**Which of the crystals of space group Fm-3m has the band gap we want**

The task is to find, among 14 crystals of space group Fm-3m, one with a band gap of 7.982 eV, give or take 0.300 eV. Candidates are calculated one by one with r2SCANh in VASP. Before any of these values were calculated, the structures were relaxed using PBEsol.

For every candidate, the mean atomic mass is known in advance:

| candidate | mean atomic mass (u) |
|---|---|
| Na2ScCuF6 | 27 |
| K6NCl3 | 35 |
| Na2ScAgF6 | 31 |
| Cs2SnI6 | 127 |
| Rb2SnI6 | 117 |
| Sr2ZrHfO6 | 54 |
| NaSbF6 | 32 |
| Na2LiScF6 | 21 |
| Ba2TiSnO6 | 54 |
| KNa2ScF6 | 24 |
| NaPF6 | 21 |
| K6Br3N | 49 |
| ScPb2SbO6 | 68 |
| Cs2TiCl6 | 58 |

The choice is guided by what earlier results show for crystals of space group Fm-3m: those with a higher mean atomic mass mostly have a smaller band gap. The search opens with Ba2TiSnO6, and the result is 4.285 eV. The result falls short, pointing to a crystal with a lower mean atomic mass. We take Na2LiScF6, at 21 u, and obtain 8.132 eV. This is the crystal being sought, so the search ends here.